Control of the biaxial strain in the (0001) plane to set the band gap of Al2SbAs (R3m)

We determine the biaxial strain in the (0001) plane at which the band gap of Al2SbAs (R3m) reaches 0.85 eV within 0.01 eV, using HSE06@PBE calculations in GPAW. All structures had been relaxed with PBE prior to these calculations. Calculations are available only at the following settings: -1.5, -0.75, 0, +0.75 and +1.5 %.

The first setting, 0 %, yields 0.96 eV. Too high. To determine the trend, a second run is made at +1.5 %, yielding 0.85 eV. This agrees with the target within the tolerance. The search ends after two runs.